# What biaxial strain in the (001) plane gives CsPbCl3 (cubic perovskite) the in-plane stress we are after

We set out to find which biaxial strain in the (001) plane gives CsPbCl3 (cubic perovskite) an in-plane stress of 0.4 GPa, within 0.1 GPa, by calculating with SevenNet-0 in SevenNet 0.13.0. Any answer has to come from a short list, since runs are available at -1.6, -0.8, +0.8 and +1.6 % and nowhere in between.

The opening run is made at +1.6 % and returns 0.8 GPa.

At this point the value is too high. It is well established that more stretching needs more tensile stress, so +0.8 % is the sensible next step. It gives 0.4 GPa. That lies within the tolerance, and no further runs are needed.